# Determination of the pressure that gives Cu3Pd (P4/mmm) a prescribed volume per atom

For Cu3Pd (P4/mmm), the pressure is sought at which the volume per atom equals 12.757 Å³, within 0.020 Å³. Calculations with PET-OMat-S, carried out in UPET, provide the answer. Only the settings 0, 1.5, 3 and 4.5 GPa are accessible to calculation.

At 3 GPa, the starting point, the result is 12.528 Å³. At this stage the result is too low. It is known that pressure lowers the volume per atom, and the search therefore moves to 0 GPa, where the value is 12.763 Å³. It agrees with the target of 12.757 Å³ within the tolerance, which concludes the search.